For MnAl2Co (P4/mmm), the biaxial strain in the (110) plane is sought at which the volume per atom equals 11.90 Å³ within 0.03 Å³. The search uses PBEsol as implemented in the unnamed plane-wave code. The available runs are restricted to -2.4, -1.2, 0, +1.2 and +2.4 %.

Run one is made at 0 % and gives 11.77 Å³.

The value so far is too low. Since stretching a crystal usually gives it more volume, the next setting lies on the side this indicates, and +1.2 % gives 11.92 Å³. That lies within tolerance of the target of 11.90 Å³, and the search stops after two runs.